### Adjusting strain along [110] under uniaxial stress to set the volume per atom of BaSe (rock salt)

For BaSe (rock salt), the strain along [110] under uniaxial stress giving a volume per atom of 35.357 Å³, within 0.010 Å³, was sought. The runs used vdW-DF-C09 in SIESTA. Runs were available for -1.5, -1, -0.5 and 0 %, and only for these.

The first run, at -1 %, gave 35.251 Å³. -0.5 % was run next and gave 35.319 Å³. It lay on the side indicated by physics, since stretching a crystal usually gives it more volume and the value so far had been too low.

A linear estimate from the last two runs put the target at about -0.22 %. The run was made at 0 %, the closest setting available, and gave 35.390 Å³. For the target of 35.357 Å³, the search stopped at the neighbouring settings -0.5 % and 0 %, whose results lay on opposite sides of it and outside the tolerance. Of these, 0 % came closer, with 35.390 Å³. A straight-line estimate between the two gave about -0.23 %.